**Dependence of the Debye temperature of CsI (rock salt) on share of I replaced by Br**

At which share of I replaced by Br does the Debye temperature of CsI (rock salt) equal 106.46 K, within 1.00 K? PBEsol calculations in Quantum ESPRESSO 7.5 are used to answer this. Runs are available at 0, 25, 50, 75 and 100 % and at no intermediate or further settings.

At 50 %, the first calculation gives 101.51 K. Too low a value was obtained. With only one run the direction is unknown, so a second one is done at 100 %. It gives 112.48 K. A linear estimate based on the last two runs gives 73 %. This is rounded to the nearest available setting, 75 %, which gives 106.62 K. The result is within the tolerance, which ends the search. In total, three runs were needed.